# Search among sheets that contain tungsten for a prescribed electron affinity

rev-vdW-DF2 calculations in VASP 6.6.1 are used to identify, among 11 sheets that contain tungsten, a crystal whose electron affinity equals 3.96 eV within 0.04 eV. One candidate is calculated at a time. Earlier calculations provide the mean nearest-neighbour distance of every candidate, and these values are collected below.

| candidate | form | mean nearest-neighbour distance (Å) |
|---|---|---|
| WMoTe2Se2 | single layer | 2.602 |
| WS3 | single layer | 2.225 |
| WTeS | 2 layers | 2.534 |
| CrWO6 | single layer | 1.721 |
| WS2 | single layer | 2.415 |
| WMoS4 | 2 layers | 2.410 |
| W2MoSe2S4 | single layer | 2.437 |
| WTe2 | 4 layers | 2.736 |
| W2Se3S | 2 layers | 2.478 |
| Cu2WS4 | 2 layers | 2.266 |
| W3Se4S2 | single layer | 2.469 |

Earlier results for sheets that contain tungsten show that a larger mean nearest-neighbour distance mostly goes with a smaller electron affinity, and this trend is used to guide the choice of candidates. The first candidate, WTeS, yields an electron affinity of 4.87 eV. Since this result is too high, a crystal with a larger mean nearest-neighbour distance is selected next: WTe2, with 2.736 Å, which gives 3.96 eV. This result is within the tolerance, so this crystal was identified as the one sought.